This search asks which biaxial strain in the (001) plane gives NaFeSn2O6 (C2/c) a density of 4.983 g/cm³, to within 0.007 g/cm³. Each step is an r2SCAN calculation in VASP. Only the settings -1.6, -0.8, 0, +0.8 and +1.6 % are available for calculation.

The search opens at +1.6 % with a result of 4.879 g/cm³. So far the result is too low, and physics points the way: stretching a crystal usually lowers its density. The search therefore tries +0.8 % and obtains 4.912 g/cm³. Drawing a straight line through the two latest points puts the target near −0.92 %. At −0.8 %, the nearest setting we can use, the value is 4.980 g/cm³. That is within the tolerance, so the search stops here.